We look for the share of Si replaced by Ge that gives Si (diamond) a volume per atom of 20.066 Å³, within 0.100 Å³. Each run is an r2SCAN calculation in VASP. Runs were possible at a fixed set of settings only. These were 0, 25, 62.5, 75 and 100 %.

The search begins at 62.5 %, with a result of 21.656 Å³.
That is too high. One run does not show which way to go, so we try 25 %. It gives 20.687 Å³.
A linear estimate puts the target at roughly 1 %. We try 0 %, the nearest setting, and get 20.121 Å³.
The target is reached, and the search ends after three runs.